## Screening crystals that contain copper by density

Which of these 10 crystals that contain copper reaches a density of 5.31 g/cm³? A miss of up to 0.20 g/cm³ is allowed. We compute the density of one candidate after another, using r2SCAN+rVV10 in the unnamed plane-wave code. The table below gives the known mean atomic mass of each candidate.

```
candidate	mean atomic mass (u)
GaCu6Sn (P-6m2)	71.2
Cu2HN (R3m)	35.5
Ni4CuSn2Sb (I4/mmm)	82.2
Cu2GeTeS2 (Imm2)	65.2
Ni5Cu4Pd3Sn4 (Pmmm)	83.9
Ni7Cu4PdSn4 (Pmmm)	77.9
In2NiCu7Ag2 (Pmm2)	79.1
Ga2CuS4 (P-3m1)	47.3
CuPd3 (I4/mmm)	95.7
KY2CuS4 (Cmcm)	51.1
```

For crystals that contain copper, earlier results link mean atomic mass and density. Where the mean atomic mass is higher, the density is mostly higher too. That steers the search.

Start with GaCu6Sn. The calculated density is 9.13 g/cm³. The result is above the target. We move to Ga2CuS4, with a lower mean atomic mass of 47.3 u. Its result is 4.02 g/cm³. The last two results, joined by a straight line, point to a mean atomic mass of roughly 53.3 u. Next: KY2CuS4 (51.1 u), result 3.79 g/cm³. The result for KY2CuS4 moved away from the target, against the rule of thumb. So the mean atomic mass is not all that counts. We carry on. A higher mean atomic mass should bring the value up. So we try Cu2GeTeS2, at 65.2 u. The result is 5.27 g/cm³. This is the crystal we were looking for.